This search looks for the biaxial strain in the (001) plane that brings the in-plane stress of LiZr2InNi (Cmmm) to 0.82 GPa within 0.08 GPa. All runs use PBE in GPAW 26.7.0. For now, the runs are limited to the settings -1, -0.5, +0.5 and +1 %.

At +0.5 %, the first result is 0.39 GPa. So far the result is too low. It is known that more stretching needs more tensile stress. Following this, the search moves to +1 % and obtains 0.77 GPa. That is close enough to 0.82 GPa, and the search stops after two runs.